Sought: the pressure that gives HfO2 (P4_2/nmc) a volume per atom of 10.690 Å³ ± 0.020 Å³. Method: r2SCAN. Program: VASP. Calculations are available only at 0, 2.5, 5 and 7.5 GPa.

The first run, at 2.5 GPa, gives 10.803 Å³. It is known that pressure lowers the volume per atom. As the value so far is too high, the search continued with 7.5 GPa. The result was 10.565 Å³. The straight line through the previous two results meets the target at roughly 4.9 GPa, so the next run is at 5 GPa, the closest setting available. It gives 10.679 Å³. This satisfies the tolerance for the target value 10.690 Å³, and the search ends after three runs.